Minimum direct gap of CdS (wurtzite) as a function of biaxial strain in the (0001) plane

The question considered here is at which biaxial strain in the (0001) plane the minimum direct gap of CdS (wurtzite) reaches 1.363 eV, to within 0.010 eV. It is answered by calculations with PBEsol+D3 in SIESTA. Calculations can be performed only at the following settings: 0, +1.5, +3 and +4.5 %.

A first calculation at +1.5 % yields 1.296 eV.

The value falls short of the target. One run alone does not indicate the direction of change, so a further run follows at 0 %, giving 1.357 eV.

This result agrees with the target of 1.363 eV within the tolerance, and the search ends after two runs.